The question addressed here is which of 10 crystals of three elements reaches a bulk modulus of 49 GPa, allowing a deviation of 1 GPa. Candidates were calculated singly with Stillinger-Weber in LAMMPS.

The table below gives, for each candidate, the volume per atom obtained in earlier calculations.

```
candidate,volume per atom (Å³)
Hg5TeS4 (I-4m2),26.60
CdZnS2 (P3m1),22.16
Zn3TeS2 (Cmc2_1),22.74
CdHg4Te5 (R3m),33.75
Zn3Hg2Te5 (I-4m2),30.41
Zn3Cd2Te5 (R3m),30.48
Cd6TeS5 (P31m),26.19
Zn6TeS5 (P31m),21.35
Hg2SeS (P3m1),26.57
Hg4SeS3 (Cm),25.83
```

Earlier results for crystals of three elements show that those with a larger volume per atom mostly have a lower bulk modulus. This tendency guides the choice of the next candidate.

For Zn3TeS2, the first candidate, the calculated bulk modulus is 86 GPa.

To lower the result, a candidate with a larger volume per atom is needed. Zn3Cd2Te5, at 30.48 Å³, gives 49 GPa.

This is the crystal that was looked for, and the search concludes after two runs.